The task: find the strain along [11-20] under uniaxial stress that gives MgZnGe2O6 (R3) a uniaxial stress of -7.802 GPa, within 0.700 GPa. We use rigid-ion Morse in LAMMPS. The available runs use -2.4, -1.2, +1.2 and +2.4 %, and nothing lies in between.

The first run, at +1.2 %, gives 3.629 GPa. The current result is too high. Since more stretching needs more tensile stress, the next run moves to -2.4 %, which gives -7.345 GPa. That is close enough to the target of -7.802 GPa, and the search ends here.